Calculations with PBE in GPAW 26.7.0 are used to find the biaxial strain in the (110) plane at which the minimum direct gap of AlP (zinc blende) comes to 2.55 eV, within 0.03 eV. The available runs cover -1.2, 0, +1.2 and +2.4 % and nothing in between.

A first run at 0 % returns 3.06 eV. To see which way the value moves after a first result that is too high, we add a run at +1.2 % and obtain 2.81 eV. Treating the change between the last two runs as linear, we expect the target near +2.4 %. The run at +2.4 %, the nearest available, gives 2.54 eV. This result falls inside the tolerance, and the search stops here.

The following table collects each run described so far, from first to last.

```
strain (%),minimum direct gap (eV)
0,3.06
1.2,2.81
2.4,2.54
```